This part of the data set asks which of 10 crystals of three elements has a mean nearest-neighbour distance of 2.66 Å, within 0.03 Å. The mean nearest-neighbour distance is calculated for one candidate at a time with LDA in GPAW 26.7.0. Each candidate's mean atomic mass was available from the start and is listed below.

```
candidate	structure	mean atomic mass (u)
MgZnO2	Pmc2_1	30.42
Ta2Nb4C3	P-3m1	85.51
Al3Ru4Si	Im-3m	64.16
HfMoN2	P4/mmm	75.61
LiZnP	half-Heusler	34.43
TiTa2C3	Immm	74.30
Ta2HgMo	Heusler	164.61
GaInSb2	R3m	107.02
WSiC2	P6_3mc	58.99
Si3GeO8	Immm	23.74
```

For crystals of three elements, the mean atomic mass and the mean nearest-neighbour distance have mostly risen together in earlier results. Those with a higher mean atomic mass tend to have a larger mean nearest-neighbour distance, and this guides the choice.

MgZnO2 is calculated first, with a result of 1.94 Å.

That is below the target. The next candidate therefore has a higher mean atomic mass: GaInSb2, at 107.02 u, which gives 2.66 Å.

This is the crystal that was looked for, found after two runs.